This record covers a search among 9 crystals that contain hafnium for a mean nearest-neighbour distance of 2.319 Å within 0.020 Å. The mean nearest-neighbour distance of each candidate was calculated individually, using PBE in VASP.

The table below gives the known mean atomic mass for every candidate.

| candidate | structure | mean atomic mass (u) |
|---|---|---|
| Hf3Rh3Si2Ge | P-6 | 108.11 |
| Zr2HfGeO8 | I-4 | 46.80 |
| HfNb | R-3m | 135.70 |
| ZrHf2TiO8 | P2/m | 52.01 |
| HfTi2PbO6 | R32 | 57.74 |
| ZrHfCo4Si3Ge | Amm2 | 66.23 |
| HfIrSi2 | Pmma | 106.72 |
| MgHfTa2O8 | P2 | 57.72 |
| CeHfO4 | P4/mmm | 63.77 |

The choice was guided by earlier results for crystals that contain hafnium, among which a higher mean atomic mass mostly went with a larger mean nearest-neighbour distance. A first calculation for HfNb returned 3.056 Å. The value was above the target. ZrHfCo4Si3Ge followed, with a lower mean atomic mass of 66.23 u, and yielded 2.369 Å. The last two results, joined by a straight line, indicated a mean atomic mass of roughly 61.17 u. The next candidate was CeHfO4 (63.77 u), giving 2.251 Å. The search was closed after three runs with no crystal found. The guiding rule and the results placed the required mean atomic mass between 63.77 u and 66.23 u. No remaining candidate had a mean atomic mass in that interval. The nearest value recorded was 2.369 Å, for ZrHfCo4Si3Ge.